# Screening of crystals that contain sulfur for maximum zone-centre phonon frequency without LO shift

The search seeks, among 12 crystals that contain sulfur, one with a maximum zone-centre phonon frequency without LO shift of 2937.7 cm⁻¹ to within 20.0 cm⁻¹, calculating each candidate in turn with MACE-MPA-0+D3(BJ) in MACE. The candidates, with their known mean atomic mass:

| candidate | mean atomic mass (u) |
|---|---|
| Al2SeS2 (Imm2) | 39.4 |
| Ga6Se5S (Cm) | 70.4 |
| Ba2SI2 (Ibam) | 112.1 |
| HfSnSe2S2 (Pm) | 86.5 |
| As4S3O3 (C2) | 44.4 |
| ZrHf2Se5S (P3m1) | 97.2 |
| LiH3CS3 (Pna2_1) | 14.8 |
| HfSn2S6 (C2/m) | 67.6 |
| Zn2Cd4SeS5 (P3m1) | 68.3 |
| In2SeS (R3m) | 85.2 |
| Li2GeS3 (Cmc2_1) | 30.4 |
| HfSeS (P3m1) | 96.5 |

In earlier results for crystals that contain sulfur, those with a higher mean atomic mass mostly showed a lower maximum zone-centre phonon frequency without LO shift. Candidates are chosen with this in mind.

HfSnSe2S2 is taken first and gives 302.1 cm⁻¹.

Since the value is too low, LiH3CS3 follows, with its lower mean atomic mass of 14.8 u. The result is 2924.2 cm⁻¹.

This meets the target of 2937.7 cm⁻¹ within the tolerance, so the crystal is the one looked for.